At which biaxial strain in the (001) plane does the mean nearest-neighbour distance of CdCu2SnO4 (C2/m) reach 1.925 Å, within 0.001 Å? Calculations with r2SCAN in VASP are used to find out. No setting other than -1.5, -0.75, 0, +0.75 and +1.5 % is available for a run.

Run one is made at 0 % and gives 1.918 Å.

It is established that stretching a crystal usually moves its atoms apart. With the value so far too low, the search continues at +0.75 %. The result is 1.925 Å.

The target was 1.925 Å. This result is within the tolerance, so no further run is needed.